This section asks which biaxial strain in the (100) plane gives YVO4 (I4_1/amd) a minimum direct gap of 2.927 eV, within 0.003 eV, and answers it with PBEsol calculations in SIESTA 5.4.2. Before these calculations, the structures were relaxed with HSE06. Calculations can be done at -2, -1, 0, +1 and +2 % and at no other setting.

The search begins at -2 %, with a result of 3.030 eV. A value that is too high at the outermost setting leaves a single direction open. The search therefore continues with 0 % and obtains 2.960 eV. By a linear estimate from the last two runs, the target lies at about +0.9 %. The next run is at +1 %, the nearest available setting, and gives 2.934 eV. Since the last step fell short, the next run goes further, to +2 %, and gives 2.918 eV. Both +1 % and +2 % miss 2.927 eV, although the target lies between their results and no setting exists between them. The best available choice is +1 %, which gives 2.934 eV. A linear estimate puts the crossing near +1.4 %.